## Target lattice parameter a for HfC (rock salt): search over share of C replaced by N

For HfC (rock salt), the share of C replaced by N is varied until the lattice parameter a comes to 4.61 Å within 0.01 Å. Runs use Quantum ESPRESSO with PBEsol. Each run must use one of the following settings: 0, 25, 50, 75 and 100 %.

A first run at 25 % yields 4.58 Å.

The result lies below the target, and a single run gives no direction. The run at 0 % gives 4.61 Å. The result lies within the tolerance of the target, and the search stops after two runs.